Here we go through 13 crystals with the rock-salt structure, calculating the Debye temperature of one at a time with PET-MAD-S 1.6 in UPET, until one reaches 578.8 K within 20.0 K.

Here are the volumes per atom of the candidates, from calculations done before.

| candidate | volume per atom (Å³) |
|---|---|
| GaN | 9.4 |
| GaP | 16.7 |
| CdTe | 28.2 |
| LuS | 19.4 |
| SnP | 21.4 |
| SnSe | 27.4 |
| LaN | 17.9 |
| PbS | 26.8 |
| YP | 23.0 |
| LaS | 25.6 |
| InN | 12.6 |
| ZrC | 13.2 |
| MgSe | 20.5 |

For crystals with the rock-salt structure, earlier results suggest that as the volume per atom rises, the Debye temperature tends to fall. That helps in choosing which candidate to try.

1. We start with GaN, which gives 704.2 K.
2. Too high, so we pick a larger volume per atom. For ZrC, with 13.2 Å³, we get 680.4 K.
3. Since the value is too high, we move to GaP, which has a larger volume per atom (16.7 Å³). The result is 428.2 K.

To sum up the search: to reach 578.8 K, the wanted crystal would need a volume per atom somewhere between 13.2 Å³ and 16.7 Å³. This follows from the rule we used and from the results we already have. Among the candidates not yet tried, none has a volume per atom in that range, so we end the search here. The best we reached was 680.4 K, for ZrC.